Calculations with PBEsol in Quantum ESPRESSO 7.5 were used to find at which biaxial strain in the (0001) plane the mean nearest-neighbour distance of Al2O3 (R-3c) came to 1.889 Å, within 0.001 Å. The runs were restricted to the following settings: 0, +0.75, +1.5 and +2.25 %.

The first run, at 0 %, gave 1.864 Å.

The value so far was too low. Since stretching a crystal usually moves its atoms apart, the next run used +1.5 %, which gave 1.881 Å.

A linear estimate from the last two runs gave about +2.21 %, and the calculation was therefore made at +2.25 %, the nearest setting, yielding 1.889 Å.

This was within the tolerance, and the search ended.